**Selecting from crystals that contain molybdenum by basal-plane Drude plasma energy**

Among 16 crystals that contain molybdenum, we seek one whose basal-plane Drude plasma energy is 2.5 eV, to within 0.2 eV. Runs in VASP with PBEsol give the basal-plane Drude plasma energy candidate by candidate. Each candidate already has a calculated Fermi velocity. The values are these:

```
candidate  structure  mean Fermi velocity (×10⁵ m/s)
RuMo           P-3m1                           4.413
NiMo2         I4/mmm                           2.002
CrMoC2         P-3m1                           3.037
TiMoN            R3m                           3.743
VMoC2          P-3m1                           3.116
TaMoN            R3m                           4.041
Al2Mo         P4/mmm                           4.285
RuMo         WC type                           5.085
Ta3Mo         P4/mmm                           5.483
TiMoGe           R3m                           1.833
Ti2RuMo       P4/mmm                           5.265
CuMo          P4/mmm                           5.670
TiMoSi          P3m1                           3.110
NbWMo2        P4/mmm                           7.312
WMoC             R3m                           5.866
WMo           P4/mmm                           6.850
```

For crystals that contain molybdenum, earlier results link a higher Fermi velocity to a higher basal-plane Drude plasma energy in most cases. The search uses this to pick candidates.

For CrMoC2, the first candidate, the calculation gives 4.1 eV.

The result exceeds the target. We move to a lower Fermi velocity and pick TiMoGe (1.833 ×10⁵ m/s), which gives 2.4 eV.

This crystal meets the target of 2.5 eV. The search ends after two runs.